Find the share of Sn replaced by Al for which the lattice parameter c of TiWSn4 (Fdd2) equals 18.519 Å, within 0.040 Å. The calculations use PET-OMAD-S and run in UPET. Calculations are available only at 0, 25, 50 and 75 %.

Start with 75 %. The calculation returns 17.737 Å. Step 2. The value from the first run is too low. That run used an end setting, so all remaining settings lie on one side of it. We take 50 % next. The result is 18.438 Å. The direction was right. The step was too small. A run at 25 % gives 18.545 Å. This value is close enough to the target of 18.519 Å. The search stops here.